Among 9 crystals that contain titanium, the aim was a density of states near the Fermi level of 0.81 states/eV per atom to within 0.02 states/eV per atom. Each candidate was calculated in turn with rev-vdW-DF2 in VASP. All structures had first been relaxed with LDA. The mean atomic mass was already known for each candidate and is listed below.

| candidate | mean atomic mass (u) |
|---|---|
| TiSi (Pnma) | 38 |
| Ti2VCu3 (P3m1) | 56 |
| TiIrO4 (Cmmm) | 51 |
| Ti2NiCu (P2_1/m) | 54 |
| LiTiS2 (P-3m1) | 30 |
| Ti2CuRu (P2_1/m) | 65 |
| Ti2CuIr (P2_1/m) | 88 |
| Ti2CoCu (P2_1/m) | 55 |
| TiN (rock salt) | 31 |

In earlier results for crystals that contain titanium, the density of states near the Fermi level was mostly higher when the mean atomic mass was higher. The candidates were chosen with this in mind.

The search began with TiIrO4, at 0.36 states/eV per atom.

This was too low, so the next candidate had a higher mean atomic mass: Ti2CuIr, at 88 u. It gave 0.89 states/eV per atom.

The value exceeded the target, so we moved to a lower mean atomic mass and took Ti2CuRu (65 u), which gave 0.82 states/eV per atom.

This crystal was the one sought, which ended the search.